Among 12 crystals of space group I-42m, a crystal is sought whose minimum direct gap is 1.716 eV, to within 0.100 eV. For this purpose the minimum direct gap is calculated candidate by candidate with r2SCAN using GPAW.

The table below lists the known mean atomic mass of each candidate.

| candidate | mean atomic mass (u) |
|---|---|
| Zr2InAgO6 | 50 |
| Li2MgGeSe4 | 53 |
| NaGa2CuTe4 | 92 |
| TiZnCu2Se4 | 70 |
| Li2CdSiS4 | 35 |
| ScTi2AgO6 | 34 |
| Hf3TiO8 | 59 |
| Cu2ZnSnS4 | 55 |
| HfZnAu2S4 | 96 |
| K3AsS4 | 40 |
| Al4As3P | 45 |
| Ag3PS4 | 60 |

Among crystals of space group I-42m, earlier results indicate that the minimum direct gap is mostly smaller where the mean atomic mass is higher. The candidates are selected with this in mind. A value of 2.638 eV results for K3AsS4, the first candidate. This result is too high, so a crystal with a higher mean atomic mass is taken next: Cu2ZnSnS4, with a mean atomic mass of 55 u. It gives 0.354 eV. A linear estimate from the last two results puts the target at a mean atomic mass of about 46 u. The closest remaining candidate is Al4As3P (45 u), for which 1.830 eV is obtained. A straight line through the last two results places the target at a mean atomic mass of about 46 u. Of the candidates left, Zr2InAgO6 comes nearest, with 50 u, and it gives 1.715 eV. The result lies within the tolerance of the target, so this is the crystal that was looked for, and the search is concluded after four runs.